**Searching crystals that contain boron for a chosen minimum direct gap**

To find which of 11 crystals that contain boron reached a minimum direct gap of 4.32 eV, within 0.30 eV, candidates were calculated singly with r2SCAN in VASP 6.6.1.

The mean atomic mass was already known for every candidate, as the table below lists.

| candidate | structure | mean atomic mass (u) |
|---|---|---|
| Al2GaB3N6 | P3m1 | 20 |
| NaBF4 | Cmcm | 18 |
| LaScB2Te6 | R-3 | 97 |
| RbBSe3 | P2_1/c | 67 |
| BPO4 | I-4 | 18 |
| B2SbAs | Pm | 55 |
| GaBAsP | Pmm2 | 47 |
| K2GaBO4 | F-43m | 28 |
| B4SbAsP2 | Pmm2 | 38 |
| AlIn2BN4 | Cm | 40 |
| MgB2C2 | P-3m1 | 14 |

Earlier results for crystals that contain boron showed that those with a higher mean atomic mass mostly had a smaller minimum direct gap, and this guided the choice.

The search began with B2SbAs, which gave 0.94 eV.

With the result too low, the next pick was K2GaBO4, whose mean atomic mass was lower at 28 u. It gave 4.18 eV.

This crystal met the target, and the search ended there.